Search among 9 crystals that contain lead for one with a minimum direct gap of 3.85 eV, with a tolerance of 0.10 eV. The minimum direct gap of each candidate is calculated in turn, with PBE0@PBE in GPAW. For the structures, a prior r2SCAN relaxation was used.

Known mean atomic mass for all candidates:

```
candidate	structure	mean atomic mass (u)
RbPbI2Br	Pmmm	125.27
Zr3SnPb2O9	P4/mmm	63.38
Al2SnPbO6	I-42m	47.59
CsPbI3	cubic perovskite	144.16
BaZr2PbO6	Cm	62.30
Sr2HfPbO6	Fm-3m	65.69
Pb2SbBr	P3m1	154.02
ZrSnPb2O6	Amm2	72.03
ZnPbS2	P-4m2	84.17
```

Earlier results for crystals that contain lead show that those with a higher mean atomic mass mostly have a smaller minimum direct gap. This guides the choice among the candidates.

A first calculation on BaZr2PbO6 returns 6.04 eV. Above target, so the next pick is RbPbI2Br, whose mean atomic mass, 125.27 u, is higher. Result: 3.58 eV. The result lies below the target, so the search moves to a lower mean atomic mass. ZnPbS2, at 84.17 u, gives 2.89 eV. The result for ZnPbS2 moved away from the target, against the rule of thumb, so mean atomic mass is not all that counts. The search goes on. With the value too low, Zr3SnPb2O9 comes next for its lower mean atomic mass of 63.38 u, and it gives 3.83 eV. That meets the target: Zr3SnPb2O9 comes out at 3.83 eV. Total: four runs.